### Steering Ba2CuTeSe6 (I4/m) towards a target volume per atom through the pressure

The aim here is to find the pressure at which Ba2CuTeSe6 (I4/m) has a volume per atom of 27.142 Å³, give or take 0.060 Å³, using calculations with PBEsol in VASP. The calculations can only be run at a fixed set of settings, however: 0, 0.5, 1 and 1.5 GPa.

At 0.5 GPa, the starting point, the result is 27.279 Å³. So far the value is too high. Since pressure lowers the volume per atom, the next setting to try is 1.5 GPa, which gives 26.726 Å³. The target lies between the results at 0.5 GPa and 1.5 GPa, so the next run is at 1 GPa, between the two. It gives 26.995 Å³. Neither 0.5 GPa nor 1 GPa will do, although the target of 27.142 Å³ sits between their results. These are neighbouring settings, so nothing in between is available. The best that can be offered is 0.5 GPa, at 27.279 Å³, while a linear estimate places the ideal setting near 0.74 GPa.